### Worked solution: matching the mean nearest-neighbour distance of SnSeS (P6_3mc) by choice of biaxial strain in the (0001) plane

Problem: at which biaxial strain in the (0001) plane does the mean nearest-neighbour distance of SnSeS (P6_3mc) reach 2.626 Å, within 0.001 Å? I answer this with LDA calculations in CP2K. For the calculations, I am limited to -0.8, 0, +0.8 and +1.6 %.

A first run at 0 % yields 2.617 Å. So far the value is too low. From physics, stretching a crystal usually moves its atoms apart. I therefore continue with +1.6 %, and the result is 2.635 Å.

I draw a straight line through the last two results. It meets the target near +0.80 %, so I run at +0.8 %, the closest setting, and get 2.626 Å. This satisfies the tolerance, so no further run is needed.